Our goal is a band gap of 5.911 eV, within 0.200 eV, among 14 crystals that contain phosphorus. We run HSE06@PBE in GPAW 26.7.0 on one candidate at a time. All structures used here were first relaxed with PBE. We already know the mean atomic mass of all candidates. Here it is:

```
candidate	structure	mean atomic mass (u)
AlGaIn3P5	Cm	60
Na3Li3P2	P3m1	19
Al4As3P	P-43m	45
K4ZnP2	R-3m	41
CaCd2P2	P-3m1	65
CaLi2MgP2O8	P-3	19
AlGa2In3P6	P31m	58
GaBPN	P3m1	31
Zn2SiGeP4	I-4	44
AlGaIn2As3P	Pmm2	73
Al3InAs2P2	Fmm2	51
Sb4PClO4	C2/m	62
Al3PN2	Cmc2_1	23
RbKIn2B2P4H2O18	P1	26
```

For crystals that contain phosphorus, earlier results suggest that the mean atomic mass and the band gap move in opposite directions: a higher mean atomic mass mostly means a smaller band gap. The choice of candidate follows this rule. The first candidate is CaCd2P2, and its band gap comes out as 1.501 eV. We are below the target. The next crystal, RbKIn2B2P4H2O18, has a lower mean atomic mass (26 u) and gives 5.942 eV. This crystal meets the target of 5.911 eV within the tolerance, so we stop after two runs.